## Finding the biaxial strain in the (001) plane that gives SiGeO4 (I4_1md) its desired band gap

Calculations with QSGW, performed in VASP, are used to locate the biaxial strain in the (001) plane at which SiGeO4 (I4_1md) has a band gap of 7.8 eV, within 0.1 eV. Before these calculations, the structures were relaxed with a different method, r2SCAN. Within this study, a crystal can be computed at -3, -1.5, 0, +1.5 and +3 % only.

The first run, at 0 %, gives 7.2 eV. This is too low, and a single run does not show which way to go, so a second run is made at −1.5 %. It gives 7.4 eV. Drawing a straight line through the last two points places the target near −4.5 %. The run is made at −3 %, the nearest possible setting, and returns 7.7 eV. With 7.7 eV at −3 %, the target of 7.8 eV is reached, and three runs have been made in total.

The table below lists every run described above, in the order in which the runs were carried out.

| strain (%) | band gap (eV) |
|---|---|
| 0 | 7.2 |
| −1.5 | 7.4 |
| −3 | 7.7 |